The biaxial strain in the (001) plane is varied until the mean nearest-neighbour distance of SrCuO2 (Cmcm) lies within 0.0010 Å of 2.0077 Å. The mean nearest-neighbour distance is obtained with PET-OMAD-S in UPET. Only the settings -1.5, -1, -0.5 and 0 % are available for calculation.

Starting at 0 %, the result is 2.0262 Å.
The last result was too high. The relevant physical fact is that stretching a crystal usually moves its atoms apart. Accordingly, −1 % was chosen next. This run gave 2.0083 Å.
This is within the tolerance. The search is complete.